# Search over biaxial strain in the (001) plane for a target band gap in CaSe (rock salt)

Goal: find the biaxial strain in the (001) plane at which the band gap of CaSe (rock salt) reaches 1.939 eV, within 0.006 eV. Calculations with PBEsol in Quantum ESPRESSO are used to answer this. Only -1, 0, +1 and +2 % are available as settings for the runs.

First run at +1 %: 1.906 eV. That is too low, and one run does not show which way to move, so a second run goes at 0 %. It gives 1.872 eV. Fitting a straight line to the last pair of runs points to about +2.0 %. At +2 %, the nearest setting on offer, the result is 1.940 eV. This meets the tolerance. Search finished.